**Searching crystals of four elements for a crystal with a chosen shear modulus**

The task is to pick out, among 11 crystals of four elements, one with a shear modulus of 11 GPa, within 2 GPa. Each candidate is calculated in turn with SevenNet-0+D3(BJ) in SevenNet. For every candidate, the volume per atom is known from previous calculations, as the following table shows.

```
candidate           volume per atom (Å³)
ScGa2InO6 (Cm)                    12.177
LaTaSi2O8 (I-4m2)                 11.860
Ba3ZrHf2O9 (P-3m1)                14.783
Al2Ga2Sb3As (Cm)                  27.281
AlHgAsSe (R3m)                    25.500
NaBiAsBr (R3m)                    27.860
Zn2GeSnO6 (C2/m)                  11.557
NaHf2BiO6 (P4/mmm)                13.614
AlGaCu2O4 (P-3m1)                 10.528
Si3Ge3As2P4 (Cm)                  21.034
ZnBe2Cd3S6 (P1)                   19.865
```

Past results for crystals of four elements suggest that a larger volume per atom mostly comes with a lower shear modulus. The search leans on that tendency when picking candidates.

1. First in line is Zn2GeSnO6, with a calculated shear modulus of 63 GPa.
2. The value lies above the target. A larger volume per atom is needed, and AlHgAsSe, with 25.500 Å³, gives 18 GPa.
3. A straight line through the last two results puts the target at a volume per atom of about 27.669 Å³. Of the crystals left, NaBiAsBr comes closest with 27.860 Å³, and it gives 11 GPa.

That falls inside the tolerance, so this is the crystal the search set out to find.